To find out which biaxial strain in the (010) plane brought the minimum direct gap of YTlSeO (Pmm2) to 1.33 eV (within 0.01 eV), I did a series of calculations in VASP with PBE. Runs were possible at -0.8, 0, +0.8 and +1.6 % and at no other settings.

At 0 %, the first result was 1.39 eV.

This was too high. With only one result I could not tell which way to move, so the second run was at +0.8 %, giving 1.36 eV.

The last two runs, joined by a straight line, pointed to about +1.60 %. The closest setting I could use was +1.6 %, and it gave 1.33 eV.

That was within the tolerance of the target, so the search stopped there.